# Matching a required mean nearest-neighbour distance within crystals of space group P4/nmm

I am looking for a crystal among 14 crystals of space group P4/nmm whose mean nearest-neighbour distance is 2.5461 Å, give or take 0.0300 Å. Each candidate is calculated separately with LDA in CP2K 2026.2. The mean atomic mass of each candidate is known in advance, as listed here.

<table>
<tr><th>candidate</th><th>mean atomic mass (u)</th></tr>
<tr><td>TiCu</td><td>55.7</td></tr>
<tr><td>MgSn2O3</td><td>51.6</td></tr>
<tr><td>LaZnSb2</td><td>112.0</td></tr>
<tr><td>ZrSiTe</td><td>82.3</td></tr>
<tr><td>RbMnSb</td><td>87.4</td></tr>
<tr><td>ScCuAs2</td><td>64.6</td></tr>
<tr><td>BSb</td><td>66.3</td></tr>
<tr><td>NaMgSb</td><td>56.4</td></tr>
<tr><td>MgCdO2</td><td>42.2</td></tr>
<tr><td>TiNi</td><td>53.3</td></tr>
<tr><td>YCuAs2</td><td>75.6</td></tr>
<tr><td>LaCuAs2</td><td>88.1</td></tr>
<tr><td>BiBrO</td><td>101.6</td></tr>
<tr><td>CaGeBP</td><td>38.6</td></tr>
</table>

My choice follows a trend from earlier results for crystals of space group P4/nmm: a higher mean atomic mass mostly means a larger mean nearest-neighbour distance.

1. The first candidate is NaMgSb, with a mean nearest-neighbour distance of 2.9468 Å.
2. That is too high, so the next candidate should have a lower mean atomic mass. I chose CaGeBP, whose mean atomic mass is 38.6 u. It gives 2.2138 Å.
3. Linear estimate from the last two results: a mean atomic mass of about 46.7 u. Nearest remaining candidate: MgCdO2, with 42.2 u. Result: 2.1136 Å.
4. Contrary to the rule, MgCdO2 ends up further from the target. Mean atomic mass does not decide everything, and the search goes on. Since the result is below the target, I picked a crystal with a higher mean atomic mass: TiNi, at 53.3 u. It gives 2.4435 Å.
5. A straight line through the last two points gives a target mean atomic mass of roughly 56.8 u. Among those left, TiCu is closest at 55.7 u, and its result is 2.5426 Å.

The result meets the target value 2.5461 Å, so this is the crystal I was looking for.